Which of these 16 point defects in crystals that contain platinum has a change in volume per atom of 2.25 %, within 0.20 %? I calculated the change in volume per atom with PBE+D3(BJ) in VASP 6.6.1, one candidate at a time.

The distance to the site's neighbours of each candidate is already known from earlier calculations, and I list it in the table below.

| candidate | crystal structure | defect | mean distance to neighbours (Å) |
|---|---|---|---|
| HfPt2Te3Se3 | P3m1 | Sn-doped, cell of 36 atoms | 2.95 |
| PtSn3Se2S6 | Cm | Cl-doped, cell of 24 atoms | 2.73 |
| PtSn2Se5S | Cm | 10% As | 2.65 |
| PtSe2 | CdI2 type | Bi-doped, +1.6% biaxial strain in the (0001) plane, cell of 27 atoms | 2.72 |
| Pt3Te2Se4 | P3m1 | Nb-doped, cell of 36 atoms | 2.69 |
| HfPtTeSe3 | P3m1 | 16.7% P, −1% biaxial strain in the (0001) plane | 2.40 |
| TiPtSe4 | P-3m1 | Sb-doped, cell of 24 atoms | 2.74 |
| PtPBr | P3m1 | S-doped, cell of 27 atoms | 2.42 |
| PtTeSe | P3m1 | Al-doped, cell of 27 atoms | 2.63 |
| ZrPtSe4 | P-3m1 | Al-doped, cell of 24 atoms | 2.55 |
| Pt2TeS3 | P3m1 | N-doped, cell of 24 atoms | 2.21 |
| Pt4Te3Se5 | P3m1 | Bi-doped, cell of 36 atoms | 2.74 |
| TaPtSeS3 | P3m1 | Cl-doped, cell of 24 atoms | 2.52 |
| PtSnSeS3 | P3m1 | Bi-doped, −0.8% biaxial strain in the (0001) plane, cell of 24 atoms | 3.06 |
| Pt2TeSe2S | Pm | Sb-doped, cell of 24 atoms | 2.67 |
| PtSn2S6 | P-3m1 | N-doped, cell of 36 atoms | 2.14 |

Earlier results for point defects in crystals that contain platinum show that those with a larger distance to the site's neighbours mostly have a larger change in volume per atom. I used this to guide the choice. The first candidate is N-doped Pt2TeS3, and its change in volume per atom comes out as −1.35 %. Too low. I moved to PtSn2Se5S with 10% As, whose distance to the site's neighbours is larger at 2.65 Å, and got −3.59 %. For PtSn2Se5S with 10% As the value went the wrong way despite its distance to the site's neighbours. The rule of thumb does not hold every time, and I carried on. To bring the value up I chose Bi-doped PtSnSeS3, with a larger distance to the site's neighbours (3.06 Å). It gives 2.25 %. This crystal is the match, and the search is finished after three runs.